Finding a suitable Debye temperature among crystals of space group I4_1/amd

This search looked for a crystal among 9 crystals of space group I4_1/amd with a Debye temperature of 403 K, within 20 K. The Debye temperature was computed one candidate at a time, with PBEsol in Quantum ESPRESSO. The following table lists the candidates with their mean atomic mass, which did not need to be calculated.

| candidate | mean atomic mass (u) |
|---|---|
| ScPO4 | 23.32 |
| YVSe4 | 75.96 |
| ScNO4 | 20.49 |
| LiAlO2 | 16.48 |
| ScAsO4 | 30.65 |
| ScSbO4 | 38.45 |
| SiSn2 | 88.50 |
| ZrTiO4 | 33.85 |
| GeO2 | 34.88 |

For crystals of space group I4_1/amd, earlier results had shown that a higher mean atomic mass mostly went with a lower Debye temperature. The next candidate was chosen with this in mind.

The first calculation was for ZrTiO4, and the result was 500 K. Since the result was above the target, I moved to a higher mean atomic mass and took GeO2 (34.88 u). This gave 612 K. The result for GeO2 moved away from the target, against the rule of thumb, which showed that the mean atomic mass was not all that mattered. The search continued. Because the result was too high, the search turned to a higher mean atomic mass. YVSe4, with a mean atomic mass of 75.96 u, gave 206 K. Because the result was too low, the search turned to a lower mean atomic mass. ScSbO4, with a mean atomic mass of 38.45 u, gave 399 K. This matched the target of 403 K, and the search was stopped.